## Which of the films that contain oxygen has the wanted surface energy

Which of 8 films that contain oxygen has a surface energy of 1.6 J/m², within 0.1 J/m²? We calculate the surface energy one candidate at a time with PBEsol in GPAW.

For each candidate, the table gives the mean nearest-neighbour distance known from earlier calculations.

```
candidate       crystal structure    film  mean nearest-neighbour distance (Å)
HfGeO4(001)                  P2/c   9.9 Å                                1.918
CuSnO2(100)                P4/nmm   3.8 Å                                2.000
TaAlO4(110)                I4_1md   4.6 Å                                1.842
GeO2(001)                P4_12_12   5.4 Å                                1.722
NbSi2BiO8(100)              I-4m2   3.4 Å                                1.720
YOF(0001)                    R-3m  18.8 Å                                2.288
SiGeO4(001)                  P2_1   7.0 Å                                1.642
CdPbO2(010)                P2_1/m   8.0 Å                                2.118
```

Among films that contain oxygen, a larger mean nearest-neighbour distance mostly goes with a lower surface energy, according to earlier results. This guides our choice of candidates.

TaAlO4(110) comes first. Its surface energy is 1.2 J/m².

Since the value is too low, we choose SiGeO4(001), with a smaller mean nearest-neighbour distance of 1.642 Å, and obtain 1.6 J/m².

With this the target 1.6 J/m² is reached, and this crystal is our answer. The search uses two runs.